Screening films that contain zirconium for a target density of states near the Fermi level

Among 12 films that contain zirconium, we look for a density of states near the Fermi level of 0.333 states/eV per atom, allowing 0.030 states/eV per atom. Candidates are calculated one after another with PBEsol in VASP 6.6.1.

We start from the mean nearest-neighbour distance of the candidates, as found in earlier calculations.

| candidate | crystal structure | film | mean nearest-neighbour distance (Å) |
|---|---|---|---|
| ZrPtSi2(100) | Pmn2_1 | 4.1 Å | 2.500 |
| ZrRuSi2(010) | Pmc2_1 | 14.1 Å | 2.493 |
| Zr4ZnPt(100) | C2/m | 5.4 Å | 2.753 |
| ZrTi5N6(100) | C2/m | 6.4 Å | 2.080 |
| ZrN(001) | rock salt | 11.4 Å | 2.233 |
| LiZrSiAs(100) | P4/nmm | 5.4 Å | 2.560 |
| ZrTaIr2Si2(100) | Pmn2_1 | 7.7 Å | 2.453 |
| ZrMo2N3(010) | Cmc2_1 | 22.5 Å | 2.149 |
| ZrVC2(11-20) | R-3m | 6.2 Å | 2.005 |
| ZrWSi(010) | Ima2 | 9.4 Å | 2.561 |
| ZrGaCo2(110) | Heusler | 8.5 Å | 2.499 |
| Zr2Ir(101) | I4/mcm | 6.4 Å | 2.653 |

For films that contain zirconium, earlier results suggest that the density of states near the Fermi level is mostly higher where the mean nearest-neighbour distance is larger, and the search follows this trend.

1. The first candidate is ZrRuSi2(010), with a density of states near the Fermi level of 0.653 states/eV per atom.
2. To bring the value down, the search moves to a smaller mean nearest-neighbour distance and takes ZrN(001) (2.233 Å), which gives 0.340 states/eV per atom.

The target is met by ZrN(001), with 0.340 states/eV per atom, after two runs.